Target: a lattice parameter a of 2.8986 Å (tolerance 0.0030 Å) for MgCu2SiO4 (P-3m1), to be reached by adjusting the pressure. Method PBE, code VASP. No settings other than 0, 2, 4 and 6 GPa can be run.

Run 1, at 0 GPa: 2.9564 Å.

The search moves to 4 GPa, because the value is too high and pressure usually shortens the lattice parameters. At 4 GPa the result is 2.9173 Å.

A straight line through the last two runs reaches the target at about 5.9 GPa. The nearest available setting is 6 GPa, which gives 2.8995 Å.

This is within the tolerance, and the search ends after three runs.